We searched among 10 films that contain silver for one with an electron affinity of 3.362 eV, within 0.070 eV, calculating the electron affinity of one candidate at a time with r2SCAN in the unnamed plane-wave code. The calculations started from structures that had been relaxed with PBEsol.

Earlier calculations had given the band gap for every candidate. These values are collected in the following table.

| candidate | crystal structure | film | band gap (eV) |
|---|---|---|---|
| In2AgAuO4(11-20) | P-6m2 | 6.6 Å | 0.155 |
| InAgSe2(100) | P4/nmm | 7.9 Å | 0.183 |
| AlGaAg2As2I2(100) | C2 | 15.3 Å | 0.815 |
| AlAgS2(11-20) | P3m1 | 8.7 Å | 1.884 |
| Ag2Te(010) | P2_1/c | 6.6 Å | 0.682 |
| In2CuAgS4(100) | I-4 | 11.2 Å | 1.229 |
| Na2Ag3Cl5(010) | C2/m | 5.9 Å | 2.572 |
| Ag2O(111) | Pn-3m | 8.1 Å | 0.769 |
| CsAg3S2(100) | C2/m | 7.3 Å | 1.250 |
| LiTa2AgTe6(010) | C2/m | 7.3 Å | 0.172 |

The choice was guided by earlier results for films that contain silver: among them, a larger band gap mostly came with a smaller electron affinity. The search started with InAgSe2(100). Its electron affinity was 4.664 eV. Being too high, the result led to the choice of AlAgS2(11-20), a crystal with a larger band gap of 1.884 eV, which yielded 4.144 eV. Since the last result was too high, a candidate with a larger band gap was taken. For Na2Ag3Cl5(010) (2.572 eV), 2.983 eV was obtained. After three runs, the search was stopped. The results gathered and the guiding rule placed the band gap of the wanted crystal between 1.884 eV and 2.572 eV, but no remaining candidate had a value there. Of the crystals computed, Na2Ag3Cl5(010) came closest, with 2.983 eV.